### Searching among crystals of space group P4/mmm for a crystal with a chosen mean nearest-neighbour distance

Which of 9 crystals of space group P4/mmm has a mean nearest-neighbour distance of 2.0634 Å, to within 0.0060 Å? The mean nearest-neighbour distance is calculated for one candidate after another with PBEsol in ABINIT. The mean atomic mass is already known for each candidate and is listed below.

| candidate | mean atomic mass (u) |
|---|---|
| Ba2TiSnO6 | 53.72 |
| BaTi2SnO6 | 44.78 |
| RbK2AuO | 75.33 |
| Ca2TiSnO6 | 34.27 |
| Sr2TiSnO6 | 43.78 |
| TiCrN2 | 31.97 |
| Ti4CN3 | 30.69 |
| HfTaC2 | 95.87 |
| KSrHf2O6 | 57.97 |

Guiding the choice is a rule from earlier results for crystals of space group P4/mmm: a higher mean atomic mass mostly comes with a larger mean nearest-neighbour distance.

For the first candidate, KSrHf2O6, the mean nearest-neighbour distance comes out at 2.2193 Å.

Since the result is above the target, Sr2TiSnO6 is chosen next for its lower mean atomic mass of 43.78 u. Its result is 2.1211 Å.

From the last two results, a straight line points to a mean atomic mass of about 35.44 u. Closest to that is Ca2TiSnO6, with 34.27 u, which gives 2.0919 Å.

Since the result is too high, TiCrN2 is chosen next for its lower mean atomic mass of 31.97 u, and it gives 2.0675 Å.

Here the result is within the tolerance around the target 2.0634 Å, so this is the crystal sought.